At which strain along [001] under uniaxial stress does the volume per atom of ZrTiPb2O6 (I4mm) come to 14.135 Å³, within 0.008 Å³? I answered this with PBE calculations in VASP 6.6.1. The available settings are 0, +0.5, +1 and +1.5 %. No runs are possible between or beyond these values.

I started at 0 %, which gave 14.074 Å³. At this point the result was too low. It is known that stretching a crystal usually gives it more volume, and that told me which side to search on. The next setting was +1 %, with a result of 14.151 Å³. Since the target falls between the runs at 0 % and +1 %, I chose +0.5 %, between the two. It gave 14.112 Å³. No setting met the tolerance. The target of 14.135 Å³ lies between the results for +0.5 % and +1 %, which are neighbouring settings, but neither result is close enough. The closer of the two is +1 %, at 14.151 Å³. A straight line between the two results reaches the target at about +0.79 %.